Share of S replaced by Te as a route to a target density of states near the Fermi level in TaS2 (single layer)

Task: find the share of S replaced by Te that gives TaS2 (single layer) a density of states near the Fermi level of 0.520 states/eV per atom, within 0.007 states/eV per atom. The answer comes from PBEsol calculations done in VASP. The search is limited to the settings 0, 33.3, 66.7 and 83.3 %, since runs are possible there and nowhere else.

The search starts at 83.3 %. The result is 0.564 states/eV per atom. The result of the first run, taken at an end of the available settings, is too high. This leaves the settings on one side only. With 66.7 %, the calculation gives 0.519 states/eV per atom. This is within the tolerance. The search is complete.